## Matching a target Fermi velocity within crystals of the WC type

Which of 12 crystals of the WC type has a Fermi velocity of 10.5 ×10⁵ m/s, within 0.3 ×10⁵ m/s? I calculate the Fermi velocity one candidate at a time with PBE+rVV10L in VASP.

The table shows the mean atomic mass, which is known for all candidates.

```
candidate  mean atomic mass (u)
InAu                        156
InAg                        111
MoP                          63
WP                          107
InNi                         87
MoN                          55
AuPt                        196
MoC                          54
LiRh                         55
NbC                          52
VC                           31
InCu                         89
```

Among crystals of the WC type, a higher mean atomic mass has mostly gone with a higher Fermi velocity in earlier results. This guides which candidate I try next.

Starting with NbC, I obtain 3.6 ×10⁵ m/s. Too low. I pick InAu, with a higher mean atomic mass of 156 u, and get 10.4 ×10⁵ m/s. This crystal fits the requirement. Search complete.